### Finding a suitable electron affinity among films that contain mercury

One by one, 12 films that contain mercury are calculated with r2SCAN in VASP, with the goal of finding an electron affinity of 3.81 eV within 0.04 eV. The structures used here had previously been relaxed with PBEsol.

Earlier calculations provide the band gap for all of the candidates, summarised in the table that follows.

```
candidate           crystal structure                     film  band gap (eV)
Zn2CdHgS4(010)                     Cm                    5.9 Å           2.41
ZnHgSe2(100)                        –  11 Å, Se at the surface           1.22
K4HgP2(11-20)                    R-3m                   11.2 Å           0.94
HgGeSb2(11-20)                    R3m                    4.5 Å           0.56
ZnHgS2(11-20)                       –    8 Å, S at the surface           1.78
CdHg2Te2S(010)                      –   14 Å, S at the surface           0.42
Hg5Si2Ge3S5(11-20)                  –   9 Å, Si at the surface           0.72
HgP2(11-20)                  P6_3/mmc                    4.9 Å           1.17
Mg2ZnHg2Te5(010)                   Cm                    9.0 Å           1.83
Zn3Hg3Te2Se4(100)                   –  11 Å, Te at the surface           0.79
CdHg2Te3(010)                    Imm2                   13.8 Å           0.90
Zn3CdHgS5(11-20)                  R3m                    5.9 Å           2.16
```

Earlier results for films that contain mercury show that those with a larger band gap mostly have a smaller electron affinity. This trend guides the choice among the candidates.

1. For Zn3CdHgS5(11-20), the first candidate, the calculated electron affinity is 3.95 eV.
2. Since the value is too high, we move to a crystal with a larger band gap, namely Zn2CdHgS4(010) at 2.41 eV. Its result is 3.83 eV.

This crystal is therefore the one being looked for, and the search stops.